The search covers 10 crystals of space group Pm that contain antimony, with the aim of finding an estimated Vickers hardness of 4.86 GPa (tolerance 0.05 GPa). Candidates were calculated one after another with r2SCAN in VASP 6.6.1. Earlier calculations give the following values of the bulk modulus for the candidates.

```
candidate	bulk modulus (GPa)
Al3GaSb4	55.3
AlInSbAs	56.0
Al2GaInSb2As2	57.3
Al3GaSbAs2P	72.1
Al3GaSbAs3	68.7
AlGaSbAs	62.2
Al3GaSb3As	59.4
Al2In2SbAs3	61.3
Al2Ga2Sb2AsP	65.2
AlGaSbP	66.5
```

Among crystals of space group Pm that contain antimony, a higher bulk modulus has mostly gone with a higher estimated Vickers hardness in earlier results, and the selection was made accordingly. First, Al3GaSbAs3 was calculated. The result is 6.12 GPa. The value lies above the target. Al3GaSb3As, whose bulk modulus is lower at 59.4 GPa, was calculated next and gives 5.25 GPa. To lower the result, a candidate with a lower bulk modulus was selected: AlInSbAs, with 56.0 GPa. It gives 4.56 GPa. From a straight line through the previous two results, the target corresponds to a bulk modulus of about 57.5 GPa. Al2GaInSb2As2, at 57.3 GPa, is nearest among those left. Its result is 4.84 GPa. With this result within the tolerance, the search is complete. It required four runs.